The aim here is to find the pressure for which ScAlN2 (P3m1) has a density of 3.736 g/cm³, within 0.030 g/cm³, using PBE calculations in SIESTA. Runs are limited to 0, 5, 10, 15 and 20 GPa, and no intermediate settings are available.

The first run, at 0 GPa, gives 3.291 g/cm³. So far the value is too low. It is known that pressure raises the density. The search therefore moves to 10 GPa, which gives 3.657 g/cm³. Moving further in the same direction, to 15 GPa, is the next step, since the last one was right but insufficient. It gives 3.742 g/cm³. This lies within the tolerance, and the search is complete after three runs in total. An interpolation between the runs places the exact value of 3.736 g/cm³ at about 14.65 GPa.